## A target minimum direct gap among crystals that contain boron

The aim is to find, among 8 crystals that contain boron, one whose minimum direct gap comes to 0.9 eV, within 0.1 eV. I ran r2SCAN in VASP for one candidate at a time. I took the crystal structures as relaxed with rev-vdW-DF2 and did not relax them again. For all candidates the mean atomic mass was known beforehand, as listed here.

| candidate | structure | mean atomic mass (u) |
|---|---|---|
| In3B5N8 | Pmm2 | 32 |
| BP | P-6m2 | 21 |
| InB2N3 | R-3c | 30 |
| AlBN2 | Pmma | 16 |
| BN | P-6m2 | 12 |
| AlBN2 | C2/m | 16 |
| BAs | P-6m2 | 43 |
| BSb | P-6m2 | 66 |

The choice of candidates follows earlier results for crystals that contain boron: there, those whose mean atomic mass is higher mostly have a minimum direct gap that is smaller.

For the first candidate, BSb, I obtained 0.3 eV.

The result was below the target, so the next run was BAs, with its lower mean atomic mass of 43 u. It gave 0.9 eV.

This crystal is the one I was looking for, so the search ends here.